Locating a specified band gap among crystals that contain molybdenum

This memo records a search among 15 crystals that contain molybdenum for a band gap of 1.126 eV within 0.100 eV, calculating one candidate at a time with mBJ in VASP. Before these calculations, all structures had been relaxed with PBEsol.

For guidance, the already known mean atomic mass of the candidates is tabulated below.

```
candidate          mean atomic mass (u)
BaMoS4 (I4_1/a)                   60.25
W2MoSi6 (C222)                    70.24
NaLiMoSnO6 (R3)                   34.06
HfMoO5 (Pm)                       50.63
LiLaMo2O8 (I-4)                   38.81
BaMoO4 (I4_1/a)                   49.55
Li2ZrMoO6 (R3)                    29.70
BaSr2TiMoO8 (R3m)                 44.95
Ba2ZnMoO6 (Fm-3m)                 53.20
WMo3O12 (P1)                      41.48
Ba2SrTiMoO8 (R3m)                 48.78
Sr3TiMoO8 (R3m)                   41.13
NaLiZrMoO6 (R3)                   31.31
NaLiTiMoO6 (R3)                   26.97
NaLiHfMoO6 (R3)                   40.04
```

Guide for crystals that contain molybdenum: a higher mean atomic mass mostly means a smaller band gap, according to earlier results.

The first candidate is LiLaMo2O8, with a band gap of 4.115 eV. Since the value exceeds the target, W2MoSi6 is chosen next for its higher mean atomic mass of 70.24 u. Result: 0.000 eV. A straight line through the last two results places the target at a mean atomic mass of about 61.64 u. Of the remaining candidates, BaMoS4 is nearest, at 60.25 u, and gives 1.280 eV. After three runs, the search ends with no crystal found. On the evidence and the guiding rule, the required mean atomic mass lies between 60.25 u and 70.24 u, and no remaining candidate has a mean atomic mass in that range. The nearest value obtained was that of BaMoS4, 1.280 eV.